Aim: find the biaxial strain in the (0001) plane at which CdZnS2 (R3m) has a mean nearest-neighbour distance of 2.4027 Å, within 0.0010 Å, using PBE in VASP. Calculations can be done at -3, -2, -1 and 0 % and at no other settings.

Starting at 0 % gives 2.4095 Å. Because stretching a crystal usually moves its atoms apart, a value that is too high points to -1 % as the next setting. It gives 2.4023 Å.

This meets the target of 2.4027 Å within tolerance, and no further runs are needed. Exactly 2.4027 Å would lie at about -0.94 %, interpolated between runs.